# Finding the share of La replaced by Y that gives LaH2F (P6/mmm) a chosen lattice parameter c

For LaH2F (P6/mmm), we look for the share of La replaced by Y that gives a lattice parameter c of 4.52 Å, accepting a deviation of 0.01 Å. The runs are done with the unnamed code at the PBEsol level. No settings other than 0, 33.3, 66.7 and 100 % can be used for a run.

We start at 100 % and obtain 4.32 Å.

The first run used a setting at one end of the available range, and its result came out too low. Only settings on one side are left to try, so the next run uses 33.3 %. It gives 4.52 Å. With this, the target of 4.52 Å is met within the tolerance, and the search stops.